The goal is a minimum direct gap of 1.09 eV for Ba3ZnP2O (P4/mmm), with a tolerance of 0.01 eV, and the setting we vary is the pressure. Each run is an HSE06 calculation in the unnamed code. Runs exist for 0, 1.5, 3 and 4.5 GPa. Those are the only settings we can pick from.

So first we try 0 GPa. That gives 1.24 eV. So the opening run was at the edge of the range, and it gave too high a value. There is no room to go further out, which means every remaining candidate is on one side. We take 1.5 GPa next and get 1.17 eV. A straight line through the last two results hits the target at roughly 3.2 GPa. The nearest setting to that is 3 GPa, which gives 1.09 eV. This is close enough to the target of 1.09 eV, and we can stop.

For reference, here is every run in the order it was made.

```
pressure (GPa)  minimum direct gap (eV)
0                                  1.24
1.5                                1.17
3                                  1.09
```